**A target Young's modulus among crystals of space group Pmm2**

Here are 10 crystals of space group Pmm2. We want one whose Young's modulus comes to 55.2 GPa, within 2.0 GPa. Candidates are calculated one after another with Stillinger-Weber in LAMMPS.

The mean nearest-neighbour distance of every candidate is known from previous calculations. Here they are.

| candidate | mean nearest-neighbour distance (Å) |
|---|---|
| Cd8Te6SeS | 2.6941 |
| Cd4Te2SeS | 2.6367 |
| Zn2Cd2SeS3 | 2.4235 |
| ZnCd3S4 | 2.4390 |
| Zn2Hg2SeS3 | 2.4232 |
| CdHg3Te3Se | 2.7179 |
| Hg4Te3Se | 2.7188 |
| ZnCd3SeS3 | 2.4585 |
| Hg4SeS3 | 2.5484 |
| Zn2Hg2Te2SeS | 2.5172 |

Earlier results for crystals of space group Pmm2 show a pattern. Those with a larger mean nearest-neighbour distance mostly have a lower Young's modulus. That helps steer the search.

We start with ZnCd3S4. The calculation gives 90.3 GPa. This is above the target. A candidate with a larger mean nearest-neighbour distance should help, and Cd8Te6SeS has one, at 2.6941 Å. Its result is 57.8 GPa. A linear estimate from the last two results points to a mean nearest-neighbour distance near 2.7145 Å. The closest remaining candidate is CdHg3Te3Se, with 2.7179 Å. Its result is 45.2 GPa. Here the search comes to an end. The results and the guiding rule suggest that the mean nearest-neighbour distance of the wanted crystal lies between 2.6941 Å and 2.7179 Å. Every untried candidate lies outside that range. The best result, 57.8 GPa, belonged to Cd8Te6SeS. That closes the search after three runs.